## The mean nearest-neighbour distance of Li3Sb (Fm-3m) as a function of shear strain between [001] and [110]

We searched for the shear strain between [001] and [110] that brought the mean nearest-neighbour distance of Li3Sb (Fm-3m) to 2.82 Å, to within 0.01 Å, using CHGNet 0.3.0 calculations in the chgnet package. Only a fixed set of settings was available for the simulations: 0, +1.8, +3.6 and +5.4 %.

The search began at +5.4 %, which gave 2.76 Å. The first run had used the setting at one end of the range, and its value came out too low. That left only settings on one side, so the next run used +3.6 %, which gave 2.79 Å. A straight line through the last two runs reached the target at about +1.8 %. The nearest available setting was +1.8 %, which gave 2.82 Å. With that, the target of 2.82 Å was met, and the search stopped.